### Identification of a crystal with a specified work function among films with (0001) faces

It is asked which of 8 films with (0001) faces has a work function of 4.858 eV, within 0.060 eV. The work function is calculated with PBE in SIESTA for one candidate at a time. For each candidate, the mean nearest-neighbour distance has already been calculated. The values are given below.

| candidate | crystal structure | film | mean nearest-neighbour distance (Å) |
|---|---|---|---|
| ScZn2Cd(0001) | – | 7 Å, Zn at the surface | 2.8982 |
| MgTl2(0001) | – | 7 Å, Tl at the surface | 2.9604 |
| Mg15Zn2Ag3(0001) | – | 12 Å, Zn at the surface | 3.0068 |
| Rh3W(0001) | P6_3/mmc | 8.7 Å | 2.6041 |
| Ga2Pt2Ge(0001) | – | 10 Å, Ge at the surface | 2.6196 |
| Sn3F(0001) | – | 12 Å, H-capped, F at the surface | 2.4216 |
| Re(0001) | P6_3/mmc | 11.2 Å | 2.6925 |
| GeSb3(0001) | – | 15 Å, Ge at the surface | 2.8694 |

In earlier results for films with (0001) faces, the work function mostly falls as the mean nearest-neighbour distance rises, a larger mean nearest-neighbour distance going with a smaller work function. This trend guides the selection.

The search begins with Sn3F(0001), and its work function is found to be 7.063 eV. A crystal with a larger mean nearest-neighbour distance is needed because the last value is too high. The choice falls on Re(0001) (mean nearest-neighbour distance 2.6925 Å), which gives 4.882 eV. For Re(0001), a value of 4.882 eV is found, which lies within the tolerance, and the search ends after two runs.